The question was which strain along [001] under uniaxial stress brings the minimum direct gap of SrTiO3 (I4/mcm) to 2.038 eV, give or take 0.005 eV. I answered it with PBE runs in CP2K. I didn't relax the structures with the method used here. They had been relaxed with PBEsol beforehand. Keep in mind that the settings are limited to -1.5, 0, +1.5 and +3 %.

The starting point was 0 %, which gave 1.983 eV.

That was below the target, and one run can't show the direction. A second run at +3 % gave 2.037 eV. This lies within the tolerance of the target. The search took two runs.